Using PBE in VASP, we looked for the biaxial strain in the (100) plane at which the volume per atom of CdHgTeS (P2) equals 28.735 Å³ to within 0.070 Å³. Only the settings -1.5, 0, +1.5 and +3 % are available for runs, so the search is limited to these.

The search begins at 0 %, where the value is 28.261 Å³.

Our current value is too low. Physics points the way here: stretching a crystal usually gives it more volume. Following that, we moved to +3 % and obtained 29.295 Å³.

From a straight line through the previous two points, the target should lie at roughly +1.4 %. Running at the nearest setting, +1.5 %, gives 28.760 Å³.

With that, the result sits within the tolerance of the target, and the search closes after three runs.